The question is which of 12 crystals that contain sulfur has a band gap of 1.727 eV, within 0.100 eV. The band gap is calculated one candidate at a time with HSE06 in Quantum ESPRESSO 7.5. The geometries used here come from an earlier relaxation with PBEsol. Each candidate's mean atomic mass is already known. The table below shows these values.

```
candidate          mean atomic mass (u)
LaSF (P4/nmm)                     63.32
NaYS2 (R-3m)                      44.00
Sr6Si2SO (C2/m)                   62.99
CdAg2SiS4 (I-42m)                 60.56
Li2ZnSiS4 (I-4)                   29.45
LiZnPS4 (I-4)                     33.08
ZnAg2SiS4 (I-4)                   54.68
LiS (P6_3/mmc)                    19.50
Cs2SI3Br3 (R3m)                  102.03
ZnS (zinc blende)                 48.72
KNa3H4S4 (P1)                     20.03
Cs2S3 (Cmc2_1)                    72.40
```

The choice of candidates follows a trend seen in earlier results for crystals that contain sulfur. In these, a higher mean atomic mass usually comes with a smaller band gap.

We start with Cs2S3. The calculation gives 2.407 eV. The result exceeds the target. So we choose Cs2SI3Br3, whose mean atomic mass is higher at 102.03 u. Its result is 1.677 eV. This is the crystal that was looked for. No further candidates need to be checked.